The question here is which biaxial strain in the (10-10) plane brings the density of Hf3TiAl2C2 (P3m1) to 8.86 g/cm³, within 0.02 g/cm³. We answer it with r2SCAN calculations in VASP. Results can be obtained for -1.5, -0.75, 0, +0.75 and +1.5 % and nothing in between.

The first run, at 0 %, gives 8.65 g/cm³.

The value so far is too low. Since stretching a crystal usually lowers its density, the next setting to try is -0.75 %, which gives 8.75 g/cm³.

The last two runs, joined by a straight line, reach the target at roughly -1.57 %. So the next run is at -1.5 %, the nearest setting available, giving 8.86 g/cm³.

With this result inside the tolerance, the search is complete after three runs.